### Selection by maximum zone-centre phonon frequency without LO shift within a set of crystals that contain lanthanum

The aim was to find, among 12 crystals that contain lanthanum, a crystal whose maximum zone-centre phonon frequency without LO shift equals 154.5 cm⁻¹ to within 9.0 cm⁻¹. Each candidate was calculated in turn using PET-OMAD-S in UPET. Earlier calculations provide the mean nearest-neighbour distance of each candidate. These are collected in the following table.

\begin{tabular}{lr}
\hline
candidate & mean nearest-neighbour distance (Å) \\
\hline
La2AlPtPb2 (Imm2) & 2.8715 \\
BaLaBi (Imm2) & 3.4496 \\
NaLiLa2Se4 (P4/mmm) & 2.9319 \\
LaZn5 (P6/mmm) & 2.6802 \\
LaSb2As3 (P-6m2) & 2.9221 \\
Cs3LaBr6 (Fm-3m) & 3.2513 \\
La3Ta2N3O4 (I-4m2) & 2.1612 \\
LaRu2P2 (I4/mmm) & 2.4953 \\
LaCu5 (P6/mmm) & 2.5760 \\
NaLaS2 (R-3m) & 2.9021 \\
La2Pd3Pt3 (P-4m2) & 2.9256 \\
KLaAl2As2 (Pm) & 2.7423 \\
\hline
\end{tabular}

Earlier data for crystals that contain lanthanum suggest that the mean nearest-neighbour distance and the maximum zone-centre phonon frequency without LO shift vary in opposite directions: where the mean nearest-neighbour distance is larger, the maximum zone-centre phonon frequency without LO shift is mostly lower. The choice of candidates followed this pattern. The search started with NaLaS2, yielding 246.3 cm⁻¹. Since the value was too high, La2Pd3Pt3 was calculated next, its mean nearest-neighbour distance of 2.9256 Å being larger. The result was 201.4 cm⁻¹. The result lies above the target. The next candidate, NaLiLa2Se4, has a larger mean nearest-neighbour distance (2.9319 Å) and gave 170.2 cm⁻¹. To lower the value, a candidate with a larger mean nearest-neighbour distance was selected. Cs3LaBr6, with 3.2513 Å, gave 159.9 cm⁻¹. This crystal thus satisfies the target of 154.5 cm⁻¹ and concludes the search.